## Picking out a crystal of wanted ionisation energy from films that contain aluminium

Target: an ionisation energy of 5.315 eV, within 0.080 eV, from a pool of 11 films that contain aluminium. Each run covers one candidate, using HSE06@PBE in GPAW. Before these calculations, the crystal structures were relaxed with PBEsol.

From earlier calculations, the band gap of every candidate is already known:

```
candidate,crystal structure,film,band gap (eV)
Al5InO9(0001),–,"13 Å, In at the surface",3.61
InAlSb2(110),I-42d,6.7 Å,0.58
AlInP2(010),Cm,6.0 Å,1.91
Al5GaN6(10-10),P31m,4.7 Å,3.16
AlInO3(11-20),R3c,10.3 Å,3.38
AlGa2Sb3(010),Imm2,19.5 Å,1.05
AlGaIn2P4(010),Cm,8.0 Å,2.40
YAlO3(100),Pnma,5.3 Å,4.85
AlIn2N3(010),Imm2,20.3 Å,1.55
Al3In3SbAs3P2(10-10),P31m,12.4 Å,1.73
AlAs(10-10),wurtzite,17.4 Å,2.21
```

Earlier results for films that contain aluminium show that those with a larger band gap mostly have a higher ionisation energy. This guides the choice of candidates.

Starting from AlInP2(010), the calculated ionisation energy is 6.031 eV.

The value lies above the target. Next is AlGa2Sb3(010), whose band gap of 1.05 eV is smaller, and it gives 4.859 eV.

The linear estimate from the last two results is a band gap of about 1.38 eV. AlIn2N3(010), with 1.55 eV, is nearest among those left and gives 5.905 eV.

After three runs, no untried candidate has a band gap between 1.05 eV and 1.55 eV, which is the range where the results and the search rule place the wanted crystal. Closest was AlGa2Sb3(010), with 4.859 eV.